At what pressure does the minimum direct gap of CaHfO3 (cubic perovskite) reach 6.05 eV, to within 0.01 eV? We answer this with calculations using G0W0@LDA in ABINIT. Structural relaxation was done beforehand, with PBEsol. Calculations are possible at 0, 3, 6, 9 and 12 GPa, but not at any setting in between.

A first run at 12 GPa yields 6.26 eV. At the extreme setting the value is too high. With no setting further out to try, the search has to continue on the opposite side, and 9 GPa is the next candidate. Its result is 6.22 eV.

We are getting closer but have not yet reached the target. A run further on, at 6 GPa, gives 6.13 eV. A straight line through the last two runs reaches the target at about 3.3 GPa. The nearest available setting is 3 GPa, which gives 6.05 eV. This is within the tolerance, so the search stops here.